# Finding a crystal with a given c-axis thermal expansion coefficient at 300 K among crystals of three elements

Among 9 crystals of three elements, which one has a c-axis thermal expansion coefficient at 300 K close to 3.50 ×10⁻⁶/K? We accept anything within 0.60 ×10⁻⁶/K. Each run is a PBEsol calculation in Quantum ESPRESSO.

First, the known values. Earlier calculations give each candidate's Debye temperature, as listed here.

\begin{tabular}{lr}
\hline
candidate & elastic Debye temperature (K) \\
\hline
NaYSe2 (R-3m) & 275 \\
BaCd2P2 (P-3m1) & 280 \\
TaNbMo2 (P4/mmm) & 367 \\
Ga3P2N (P3m1) & 433 \\
B2AsN (P-4m2) & 936 \\
Sc3GaN4 (I4/mmm) & 806 \\
ScIn2N3 (P-3m1) & 561 \\
CaAl2Si2 (P-3m1) & 497 \\
B3AsN2 (I-4m2) & 1133 \\
\hline
\end{tabular}

We can lean on earlier results for crystals of three elements. In those, the c-axis thermal expansion coefficient at 300 K is mostly smaller where the Debye temperature is higher. So we pick candidates with that in mind. First up is NaYSe2, which gives 28.07 ×10⁻⁶/K. Above target. We go to B3AsN2, with its higher Debye temperature of 1133 K, and get 3.36 ×10⁻⁶/K. This is close enough to 3.50 ×10⁻⁶/K. So this crystal is the one we wanted.